At which biaxial strain in the (100) plane does the in-plane stress of BaSrTi2O6 (I4mm) reach −4.556 GPa, within 0.700 GPa? We answer this with PBEsol calculations in VASP 6.6.1. Keep in mind that runs are possible only at -2, -1, +1 and +2 %.

We begin with +1 %, which gives 2.853 GPa. The value so far is too high. Since more stretching needs more tensile stress, the next run uses −2 %, which gives −6.565 GPa.

A linear estimate from the last two runs puts the target near −1.4 %. We run at −1 %, the closest available setting, and get −3.072 GPa. The settings −2 % and −1 % are neighbours, and −4.556 GPa lies between their results. Since neither is close enough, we report −1 % as the nearest, with −3.072 GPa. A straight line between the two results would give −4.556 GPa at about −1.4 %.